The search covers 11 crystals that contain carbon. Goal: a minimum direct gap of 1.2 eV, within 0.2 eV. Each candidate is run separately with PBEsol+D3(BJ) in VASP. The crystal structures were relaxed beforehand with HSE06+D3. Known in advance, the mean atomic mass of each candidate is listed below:

| candidate | structure | mean atomic mass (u) |
|---|---|---|
| CF4 | C2/c | 17.6 |
| Se2C | Pnma | 56.7 |
| TeH4CN2 | Pnma | 21.5 |
| CO2 | Pnma | 14.7 |
| H2C9S2I2N2 | P-1 | 26.8 |
| CS2 | Pnma | 25.4 |
| H4CSN2 | Pmc2_1 | 9.5 |
| H2C5S2N2 | P2_1/c | 14.0 |
| Te2C | Pnma | 89.1 |
| H4SeCN2 | Pmc2_1 | 15.4 |
| H4CN2O | Pnma | 7.5 |

In earlier results on crystals that contain carbon, mean atomic masses and minimum direct gaps mostly move in opposite directions: a higher mean atomic mass, a smaller minimum direct gap. That guides the choice.

First up: H2C9S2I2N2. Result: 1.5 eV. The last result is above the target, so the search moves to a higher mean atomic mass. Se2C, with 56.7 u, gives 2.5 eV. The rule of thumb fails for Se2C, whose result drifted from the target. More than mean atomic mass is at work. To bring the value down, the next candidate has a higher mean atomic mass: Te2C (89.1 u). It returns 1.2 eV. The search ends here, after three runs. This crystal is the one sought.